This search looks for the biaxial strain in the (100) plane that brings the density of HfSnTe2Se2 (Pm) to 6.54 g/cm³, to within 0.02 g/cm³, using r2SCAN+D3(BJ) calculations in VASP. Calculations can be performed at -2.4, -1.2, 0, +1.2 and +2.4 % only.

The search starts at 0 %, where the result is 6.66 g/cm³.

The current value is too high. Since stretching a crystal usually lowers its density, the next run uses +2.4 %, which gives 6.53 g/cm³.

This is within the tolerance of the target, and the search ends after two runs.